At what biaxial strain in the (010) plane does the strain normal to the plane of SiGe (Cm) reach −1.0 %, to within 0.1 %? We answer this with calculations using GFN1-xTB in tblite 0.8.0. Only the settings -1.6, -0.8, +0.8 and +1.6 % are open to calculation, so the search proceeds over this list alone.

A first calculation at −0.8 % yields 0.6 %. So far the value is too high. Since a crystal that is stretched in a plane usually gets thinner across it, the next setting should lie on the side that corrects this, and we therefore try +0.8 %, which gives −0.5 %. If the last two results are joined by a straight line, the target falls at about +1.53 %. We calculate at +1.6 %, the available setting nearest to it, and get −1.0 %. The result lies within the tolerance, and the search for −1.0 % is complete after three runs.

All of the runs described above appear in the following table, kept in their original order.

```
strain (%)  normal strain (%)
−0.8                      0.6
0.8                      −0.5
1.6                      −1.0
```